The goal is a minimum direct gap of 2.177 eV for Sr2AlSbO6 (Fm-3m), within 0.060 eV. The setting varied is the pressure. Calculations use PBE in Quantum ESPRESSO 7.5. Calculations are restricted to the settings 0, 5, 10, 15 and 20 GPa.

Run one uses 0 GPa. It yields 1.845 eV.

An extreme setting was used first. Its result is too low. This leaves the settings on one side only. The workflow selects 10 GPa from them and obtains 2.498 eV.

A linear estimate from the last two runs puts the target near 5.1 GPa. The closest setting that can be used is 5 GPa. It gives 2.186 eV.

This value lies within the tolerance. The search is complete after three runs.